## CdSe (wurtzite): the share of Cd replaced by Hg that gives a chosen shear modulus

This section asks which share of Cd replaced by Hg gives CdSe (wurtzite) a shear modulus of 20.2 GPa, within 0.6 GPa, and answers it with Stillinger-Weber calculations in LAMMPS 22 Jul 2025. Calculations can be done at 0, 16.7, 66.7, 83.3 and 100 % and at no other setting.

The first value, obtained at 100 %, is 18.8 GPa.
A value that is too low at the outermost setting leaves a single direction open. The search therefore continues with 66.7 % and obtains 22.5 GPa.
A linear estimate from the last two runs puts the target at about 87 %. The nearest available setting, 83.3 %, gives 20.6 GPa.
This is within the tolerance, and the search ends.